**Finding a crystal with a chosen volume per atom among crystals of space group I-4 that contain oxygen**

The task is to find a crystal among 10 crystals of space group I-4 that contain oxygen whose volume per atom is 7.8 Å³. A deviation of 0.1 Å³ is allowed. We calculate one candidate after another with LDA in CP2K 2026.2.

Each candidate comes with a known mean atomic mass. Here are the values.

```json
[
  {"candidate": "BAsO4", "mean atomic mass (u)": 24.95},
  {"candidate": "MnAlCdAgO4", "mean atomic mass (u)": 45.77},
  {"candidate": "GaNO4", "mean atomic mass (u)": 24.62},
  {"candidate": "BPO4", "mean atomic mass (u)": 17.63},
  {"candidate": "AlNO4", "mean atomic mass (u)": 17.50},
  {"candidate": "BNO4", "mean atomic mass (u)": 14.80},
  {"candidate": "YScV2O8", "mean atomic mass (u)": 30.31},
  {"candidate": "BSbO4", "mean atomic mass (u)": 32.76},
  {"candidate": "LaYV2O8", "mean atomic mass (u)": 38.14},
  {"candidate": "LaTiSnO6", "mean atomic mass (u)": 44.61}
]
```

Earlier data on crystals of space group I-4 that contain oxygen help here. In these, the volume per atom is mostly larger where the mean atomic mass is higher. This tells us which candidate to try.

First comes BSbO4. The calculated volume per atom is 12.6 Å³. The last result is too high. We therefore try AlNO4, whose mean atomic mass of 17.50 u is lower. This gives 10.4 Å³. Too high. We move to a lower mean atomic mass and choose BNO4 (14.80 u). The result is 7.8 Å³. The result is close enough to the target. This crystal is the answer.